I searched 14 crystals of 5 elements for a formation energy of -0.488 eV/atom, allowing 0.100 eV/atom. The calculations were made with LDA in Quantum ESPRESSO, one candidate after another. The following table gives the volume per atom of the candidates, taken from earlier calculations.

| candidate | structure | volume per atom (Å³) |
|---|---|---|
| Sc2Al6Ga3InP12 | P1 | 21.1 |
| AlGa6InAs6P2 | Cm | 22.1 |
| BaNaZrTaO6 | F-43m | 13.1 |
| Sr2ZrHfS5O | Cm | 20.7 |
| AlGaB3P3N2 | Cm | 11.7 |
| Sr2ZrHfS4O2 | C2/m | 19.2 |
| Ba2ScGaO4F2 | I4/mmm | 13.1 |
| ZnCdHg2Te2S2 | P3m1 | 27.2 |
| Mg2Ge2SbAs2P | C2 | 24.6 |
| Cr2Cu6BrClO8 | P4mm | 11.7 |
| Sr2ZrHfS2O4 | I4/m | 16.3 |
| K2Li8TaNbO10 | P1 | 10.3 |
| Cr3Ag3Te3Se2S | Cm | 20.9 |
| Y2AlGa2InN6 | P1 | 13.2 |

To choose the next candidate, I relied on earlier results for crystals of 5 elements: those with a larger volume per atom mostly show a higher formation energy. The search began with Ba2ScGaO4F2, which gave -3.327 eV/atom. This value is too low. A larger volume per atom was called for, so I chose Mg2Ge2SbAs2P, at 24.6 Å³, which gave -0.197 eV/atom. On a straight line through the two latest results, the target corresponds to a volume per atom of about 23.5 Å³. Among the remaining crystals, AlGa6InAs6P2 is closest at 22.1 Å³. It gave -0.322 eV/atom. From a linear estimate through the last two results, a volume per atom of about 18.8 Å³ would be needed. The nearest candidate left was Sr2ZrHfS4O2, at 19.2 Å³, giving -2.525 eV/atom. Joining the last two results by a straight line suggests a volume per atom of about 21.9 Å³. I took Sc2Al6Ga3InP12 (21.1 Å³), the nearest of those left, and obtained -0.529 eV/atom. This is the crystal sought. The search took five runs in total.